The aim here is to find the biaxial strain in the (010) plane at which the density of ZnCdSn4O10 (Amm2) reaches 6.25 g/cm³ within 0.01 g/cm³, using LDA calculations in CP2K 2026.2. Runs are available at -2, -1, 0, +1 and +2 % and at no other settings, which means the setting in question can only be one of these.

Starting at 0 %, the calculation gives 6.37 g/cm³. It is known that stretching a crystal usually lowers its density. With the current value too high, this pointed the search toward +2 %, and the run there gave 6.25 g/cm³. This satisfies the tolerance, and the search is complete.